For MgPbSe2 (R-3m), the share of Pb replaced by Sn was sought at which the calculated density equals 5.11 g/cm³ within 0.06 g/cm³. All runs used PET-OMat-S in UPET 0.3.1. At 0, 33.3, 66.7 and 100 %, and at no other setting, runs could be performed.

The first run, at 0 %, gives 6.38 g/cm³.

The first run was made at one end of the available range, and its result was too high. Only settings on one side of it therefore remain, and the next run uses 33.3 %, which gives 5.95 g/cm³.

A straight line through the last two runs reaches the target at about 98 %. The nearest available setting is 100 %, which gives 5.08 g/cm³.

Since this is within the tolerance, no further runs are needed, and the search is complete after three runs.